This search targets a band gap of 2.236 eV (within 0.009 eV) for Rb2SnCl6 (Fm-3m), varying the pressure. All runs use PBEsol+D3(BJ) in PySCF 2.15.1. The crystal structures were relaxed beforehand with r2SCAN. Runs can be performed at 0, 0.5, 1, 1.5 and 2 GPa, but not at any intermediate setting.

We start at 0 GPa, which gives 2.415 eV. A value that is too high at an end setting leaves only one direction open. Moving that way, we try 1 GPa next and find 2.315 eV. Drawing a straight line through the latest two points puts the target near 1.79 GPa. At 2 GPa, the closest setting, the result is 2.241 eV. This lies within the tolerance, which completes the search.